The aim of this search is to find the pressure at which the volume per atom of WMoSeS3 (P3m1) reaches 18.248 Å³, within 0.050 Å³. Each run is a rev-vdW-DF2 calculation in CP2K 2026.2. Calculations are possible at 0, 1, 2 and 3 GPa. Settings in between these values are not covered.

At 0 GPa, the first calculation gives 18.604 Å³. A result that is too high can be corrected with a known relation, namely that pressure lowers the volume per atom. Following it, the search continues at 1 GPa, which gives 18.242 Å³. The search is complete after two runs, because this value is within the tolerance.